The task is to find which of 11 crystals that contain oxygen has a minimum direct gap of 3.142 eV, within 0.200 eV. Single-candidate runs with mBJ in VASP are used. The calculations used structures previously relaxed with PBE.

Known mean atomic mass of the candidates:

```
candidate           mean atomic mass (u)
CsZr2BiO6 (P4/mmm)                    62
Si2GeSnO8 (Pmmm)                      31
ZnCdO2 (Pmc2_1)                       52
Si4BiSb3O14 (R-3m)                    41
TaAlSn2O6 (P4/mmm)                    54
ZrSiN2O (Cc)                          33
TiBe2GeO6 (R3)                        23
YbNbO4 (Cmmm)                         55
YScO3 (R3c)                           36
Ba2YNbO6 (Fm-3m)                      55
Mg3N2O8 (P2_1/c)                      18
```

The selection uses a trend seen in earlier results for crystals that contain oxygen: a higher mean atomic mass mostly comes with a smaller minimum direct gap.

1. Starting with ZrSiN2O gives 4.154 eV.
2. Too high. Moving to a higher mean atomic mass, Si4BiSb3O14 (41 u) is calculated next and gives 3.209 eV.

This is within the tolerance of the target, so this crystal is the one sought.